## Searching among crystals of space group P3m1 for a chosen elastic constant C12

Among 10 crystals of space group P3m1, we look for one whose elastic constant C12 is 23 GPa, to within 2 GPa. Each candidate is calculated separately with rVV10, using the unnamed plane-wave code.

From earlier calculations, the volume per atom of each candidate is already known. The values are listed below.

| candidate | volume per atom (Å³) |
|---|---|
| Mo4Te5S3 | 23.2 |
| PtSO | 14.8 |
| TiSnSeS3 | 22.7 |
| Bi5PTe3Se3 | 31.8 |
| W4Te7Se | 25.9 |
| PtSeO | 15.8 |
| Zr4Te7Se | 31.1 |
| PtTeO | 17.4 |
| CaAlSiH | 17.6 |
| Ga3InSe4 | 26.8 |

For crystals of space group P3m1, earlier results suggest a simple trend: the volume per atom and the elastic constant C12 tend to move in opposite directions, so a larger volume per atom mostly means a lower elastic constant C12. We let this trend guide the search.

We start the search with PtSO and obtain 75 GPa. Since the value is too high, the next candidate should have a larger volume per atom. We take Ga3InSe4, with 26.8 Å³, which gives 23 GPa. This is close enough to the target, so we have found the crystal in question.